Among 13 point defects in crystals that contain germanium, a crystal with a maximum gap near the Fermi level of 3.051 eV (tolerance 0.100 eV) is sought. Candidates are calculated one after the other with r2SCAN using VASP.

The table below lists the candidates together with their distance to the site's neighbours, as obtained in earlier calculations.

```
candidate  crystal structure                      defect  mean distance to neighbours (Å)
SiGe2SnO8               Imm2  Al-doped, cell of 36 atoms                           1.9198
HfGe3O8                 Cmmm                     6.25% N                           1.9691
SiGe4                   C2/m                      25% As                           2.5089
SiGeN2O                   Cc                      25% Ga                           1.8766
Ga4GeO8                 C2/m  Sn-doped, cell of 26 atoms                           2.0871
SiGe7                    R3m  Al-doped, cell of 32 atoms                           2.4437
Al4GeO8                 C2/m  Cd-doped, cell of 26 atoms                           2.1790
Sr2GeS4               P2_1/m  Ca-doped, cell of 28 atoms                           2.9928
Hf2SiGeO8                I-4  Nb-doped, cell of 24 atoms                           2.1729
GeO2                  P3_121                    16.7% Ga                           1.8372
Mg2SiGeO6                 R3  Ga-doped, cell of 40 atoms                           1.9714
Si3Ge4Sn                Pmm2                    6.25% As                           2.5473
Si4Ge5Sn                  Cm  Ga-doped, cell of 30 atoms                           2.4430
```

In earlier results for point defects in crystals that contain germanium, the distance to the site's neighbours and the maximum gap near the Fermi level mostly change in opposite directions: a larger distance to the site's neighbours is accompanied by a smaller maximum gap near the Fermi level. The choice of candidates follows this trend. The search is begun with Nb-doped Hf2SiGeO8, for which 2.613 eV is obtained. The value falls short of the target. Next, Sn-doped Ga4GeO8 is chosen for its smaller distance to the site's neighbours (2.0871 Å), and 2.422 eV is obtained. Contrary to the rule of thumb, the result for Sn-doped Ga4GeO8 moved away from the target. The distance to the site's neighbours is therefore not a sufficient guide, and the search is continued. As the value lies below the target, HfGe3O8 with 6.25% N is selected, having a smaller distance to the site's neighbours of 1.9691 Å. It gives 2.254 eV. The result for HfGe3O8 with 6.25% N moved away from the target, contrary to the rule of thumb, so the distance to the site's neighbours is evidently not the only factor. The search is continued. Since the result is too low, a smaller distance to the site's neighbours is required. The candidate GeO2 with 16.7% Ga (1.8372 Å) gives 3.070 eV. This crystal is accordingly taken as the one that was looked for, and no further crystals are examined.